For 9 crystals of four elements I look for a longitudinal speed of sound of 6.4 km/s, allowing 0.1 km/s. The longitudinal speed of sound is calculated in UPET with PET-OMAD-S, one candidate after another. The following table collects the volumes per atom of the candidates, taken from earlier calculations.

| candidate | structure | volume per atom (Å³) |
|---|---|---|
| GeSnSeS | R3m | 22.787 |
| Ta4V6SiGe | P-3m1 | 14.422 |
| Y9ScIn2N12 | C2/m | 13.716 |
| ZnCd2TeS2 | P3m1 | 25.713 |
| ScAlInN3 | C2/m | 10.737 |
| Ga3InBi3P | R3m | 29.805 |
| Hf2TiC2N | P3m1 | 11.239 |
| ScSnSe2I | I-4m2 | 32.362 |
| Hf2Ti2VN5 | R-3m | 9.956 |

In earlier results for crystals of four elements, crystals with a larger volume per atom mostly had a lower longitudinal speed of sound. I rely on this when picking the next candidate.

The first candidate is Ga3InBi3P, and its longitudinal speed of sound comes out as 3.2 km/s. Too low. I therefore pick Y9ScIn2N12, whose volume per atom is smaller at 13.716 Å³, and obtain 7.0 km/s. A straight line through the last two results puts the target at a volume per atom of about 16.256 Å³. Of the candidates left, Ta4V6SiGe comes nearest with 14.422 Å³, and it gives 5.2 km/s. After three runs, I have not found a suitable crystal. The results and the search rule place the volume per atom of the wanted crystal between 13.716 Å³ and 14.422 Å³, and no candidate left untried lies in that interval. The nearest value I obtained was 7.0 km/s, for Y9ScIn2N12.